Fermi velocity of TaAlCoRu (P4mm) and the pressure required for a given value

Calculations with PBEsol in VASP are carried out at several values of the pressure until the Fermi velocity of TaAlCoRu (P4mm) lies within 0.004 ×10⁵ m/s of 3.278 ×10⁵ m/s. Only the settings 0, 2, 4 and 6 GPa may be used for the runs.

The first calculation, at 2 GPa, yields 3.309 ×10⁵ m/s. The value exceeds the target. As one run does not reveal the direction, 4 GPa is tried next, giving 3.339 ×10⁵ m/s. A linear estimate from the last two results places the target near -0.1 GPa. The closest setting that can be used is 0 GPa, which yields 3.277 ×10⁵ m/s. The result meets the target within the tolerance, and the search stops here, after three runs.